Setting the biaxial strain in the (0001) plane to obtain a target density for MoN (WC type)

Using the unnamed code and r2SCAN, we look for the biaxial strain in the (0001) plane at which the calculated density of MoN (WC type) equals 8.861 g/cm³, allowing a deviation of 0.010 g/cm³. Keep in mind that runs are available only at 0, +0.8, +1.6 and +2.4 %, so the answer has to be one of these values.

As a starting point we take +0.8 %, and the result is 8.965 g/cm³.

Since the value is too high and stretching a crystal usually lowers its density, there is no need to test settings on the other side. The next run, at +2.4 %, produces 8.764 g/cm³.

The linear estimate based on the last two runs is about +1.63 %. Since +1.6 % is the nearest setting we have, we run there and find 8.866 g/cm³.

Since the value now falls within the tolerance, no further runs are needed, and the search finishes after three runs.